At which pressure does Al2GaBN4 (P-6m2) attain a minimum direct gap of 1.93 eV within 0.01 eV? I address this question with PBE+D3(BJ) in the unnamed code. Calculations were feasible at 0, 1, 2, 3 and 4 GPa and at no other setting.

I begin at 0 GPa, where I find 1.80 eV.
My first result, obtained at one limit of the settings, was below the target. With only one direction left to explore, I ran 1 GPa next and obtained 1.86 eV.
The last two runs, joined by a straight line, put the target at roughly 2.2 GPa. At 2 GPa, the nearest available setting, I find 1.93 eV.
The result agrees with 1.93 eV within the tolerance, which concluded the search. In total I made three runs.